### Searching crystals that contain molybdenum for a target Sommerfeld coefficient

One at a time, 11 crystals that contain molybdenum are calculated with PBEsol+DMFT in w2dynamics 1.1.5 on the bands of Quantum ESPRESSO 7.5 until one shows a Sommerfeld coefficient of 0.93 mJ/(K²·mol of atoms), within 0.04 mJ/(K²·mol of atoms). Structural relaxation preceded these calculations and was done with r2SCAN. The DMFT results are for the paramagnetic state at 600 K. The table below summarises the maximum instantaneous d-shell moment of the candidates, known from earlier calculations.

```
candidate             max. instantaneous moment of a d shell (μB)
MoPb3O8 (Immm)                                              1.570
MoSi2 (Cmcm)                                                1.681
PtMo3 (Pm-3n)                                               1.781
AlMo (Cmmm)                                                 1.728
MoN (P6_3/mmc)                                              1.668
VMoC (P2/m)                                                 1.780
Ta2Mo3 (I4/mmm)                                             1.739
MoGe2 (P6_222)                                              1.727
MoGeO2 (R-3m)                                               1.634
MoP (NiAs type)                                             1.724
TiAlMo2C2 (P6_3/mmc)                                        1.742
```

Since earlier results for crystals that contain molybdenum show a larger maximum instantaneous d-shell moment mostly going with a larger Sommerfeld coefficient, the candidates are chosen accordingly. First comes MoP, with a Sommerfeld coefficient of 1.14 mJ/(K²·mol of atoms). Too high a result calls for a smaller maximum instantaneous d-shell moment, and MoN, with 1.668 μB, gives 0.96 mJ/(K²·mol of atoms). Since this is within the tolerance of the target value, this crystal is the one that was looked for, found after two runs.